For Mg3CdO4 (Pm-3m), the biaxial strain in the (110) plane giving a density of 4.736 g/cm³ within 0.010 g/cm³ is located with WC calculations in SIESTA. Only -1, 0, +1 and +2 % are supported as settings for new runs.

The calculation at 0 % yields 4.799 g/cm³.

It is known that stretching a crystal usually lowers its density. With the current value too high, +1 % was therefore chosen next, and 4.734 g/cm³ was obtained.

This is within the tolerance, and the search ends.

From interpolation between the runs, about +0.97 % would give exactly 4.736 g/cm³.